Finding the biaxial strain in the (001) plane that gives MgAl2O4 (spinel) a chosen band gap

Our task is to find the biaxial strain in the (001) plane that brings the band gap of MgAl2O4 (spinel) to 5.34 eV, within 0.02 eV. Each trial is a calculation with LDA, run in CP2K. The atomic positions and cell shapes had already been relaxed with PBEsol. The present calculations start from those structures. Only a fixed set of settings can be run: -4.5, -3, -1.5 and 0 %.

A first calculation at 0 % gives 5.10 eV. The opening run, at one extreme of the settings, fell short of the target. Because of this, only settings on one side are left. We try −1.5 % next and obtain 5.22 eV.

A linear estimate from the last two runs puts the target at about −3.0 %. The closest setting we can use is −3 %, and it gives 5.33 eV. We are now within the tolerance, and the search is complete.